Which share of Ta replaced by V gives Ta2O5 (C2/c) a volume per atom of 11.62 Å³, within 0.09 Å³? To find out, we ran r2SCAN calculations in VASP 6.6.1 at several settings. Only the settings 0, 25, 50, 75 and 100 % were available for the runs.

At 100 %, the starting point, the result is 10.18 Å³. With the first run at the extreme setting and its value too low, there is no room to move outward. The search proceeds with 75 % and obtains 10.74 Å³. From a straight line through the latest two values, the target falls at roughly 36 %. Running the nearest setting, 25 %, gives 11.58 Å³. This is within the tolerance, and the search ends with three runs in total.